Search over biaxial strain in the (0001) plane for GaIn3Se2S2 (P3m1). Goal: volume per atom = 25.728 Å³ within 0.070 Å³. Runs: PET-OMat-S+D3(BJ), UPET 0.3.1. Runs are available only at -3.6, -2.4, -1.2 and 0 %.

Run 1, at -1.2 %: 26.206 Å³.

The result is too high, and stretching a crystal usually gives it more volume. That points to -3.6 %, which was run next and gives 25.295 Å³.

Estimate by straight line: -2.5 %. Next run at -2.4 %: 25.769 Å³.

That meets the tolerance. No further runs needed.

All runs described above, in the order they were made:

| strain (%) | volume per atom (Å³) |
|---|---|
| -1.2 | 26.206 |
| -3.6 | 25.295 |
| -2.4 | 25.769 |